This memo records a search for the biaxial strain in the (110) plane at which TlCl (rock salt) has a strain normal to the plane of 1.4 %, within 0.2 %, using AM05 in ABINIT 10.8.3. Runs are available only at the following settings: -2, -1, +1 and +2 %.

A first calculation at +1 % returns -1.0 %. A crystal that is stretched in a plane usually gets thinner across it. With the value too low, this points to -2 % as the next setting. Result: 2.0 %.

The last two runs, joined by a straight line, give an estimate of about -1.4 %. The next run is at -1 %, the nearest setting available, and gives 1.0 %. The results for the adjacent settings -2 % and -1 % enclose 1.4 %, yet each lies outside the tolerance. The closest result belongs to -1 % and amounts to 1.0 %. Joining the two results by a straight line gives an estimate of about -1.4 % for the target.